This search looks for the biaxial strain in the (010) plane that gives Sn2Te3S (Cm) an in-plane stress of 0.9 GPa, to within 0.1 GPa. Each run is a rev-vdW-DF2 calculation in VASP. Calculations are available only at -3, -1.5, +1.5 and +3 %.

At −3 %, the first result is −1.2 GPa. The last result was too low. In general, more stretching needs more tensile stress. This led to −1.5 % as the next setting, with a result of −0.7 GPa. A linear estimate from the last two runs puts the target near +3.3 %. The closest setting is +3 %, which gives 0.9 GPa. This is within the tolerance, and the search ended.